The aim is to find the biaxial strain in the (001) plane that brings the static permittivity of BiSbO4 (C2/c) to 22.8, within a tolerance of 0.1. The calculations are carried out with PBEsol in VASP 6.6.1. No settings other than -1, 0, +1 and +2 % could be computed in this series.

At 0 %, the result was 21.8.

As the value is too low and the direction is not yet known, a second point was calculated at +2 %. The result was 22.8. The target is reached at +2 %, with 22.8, after two runs.